**Adjusting strain along [1-100] under uniaxial stress to set the density of W2MoN3 (P-6m2)**

Calculations with MACE-MPA-0 in MACE were used to find the strain along [1-100] under uniaxial stress at which the density of W2MoN3 (P-6m2) came to 14.22 g/cm³, to within 0.01 g/cm³. Runs were available for -3, -2, -1 and 0 %, and only for these.

The search began at 0 %, which gave 14.16 g/cm³. The value so far was too low. Because stretching a crystal usually lowers its density, the next run used -1 %, which gave 14.22 g/cm³. The result lay within the tolerance of the target, so no further runs were made.